## Screening crystals of space group P-3m1 that contain tin for a target formation energy

Among 14 crystals of space group P-3m1 that contain tin, one with a formation energy of -0.5199 eV/atom, within 0.1000 eV/atom, is sought. Calculations use PBEsol in the unnamed code, one candidate per run. Each candidate's mean atomic mass is known in advance:

| candidate | mean atomic mass (u) |
|---|---|
| CoAu5Sn6 | 146.34 |
| Ba3Ti2SnO9 | 51.36 |
| Hg2SnS3 | 102.68 |
| Hf2SnO6 | 63.52 |
| SrSn2Sb2 | 113.71 |
| Ba3TiSn2O9 | 56.08 |
| Sn3Te2S | 107.23 |
| Ge2SnSe3 | 83.48 |
| Ba2CaSn3O9 | 54.32 |
| Mg2SnO4 | 33.05 |
| CaGe2Sn2 | 84.55 |
| CuAu5Sn6 | 146.72 |
| PdPt2Sn6 | 134.32 |
| CuAuPd2Sn2 | 118.46 |

Earlier results for crystals of space group P-3m1 that contain tin mostly pair a higher mean atomic mass with a higher formation energy. The next candidate is chosen on that basis.

1. CuAu5Sn6 is calculated first and gives -0.1963 eV/atom.
2. The result is above target. Next is PdPt2Sn6, with a lower mean atomic mass of 134.32 u, giving -0.4662 eV/atom.

That meets the target within the tolerance. This crystal is the one sought, and the search ends here.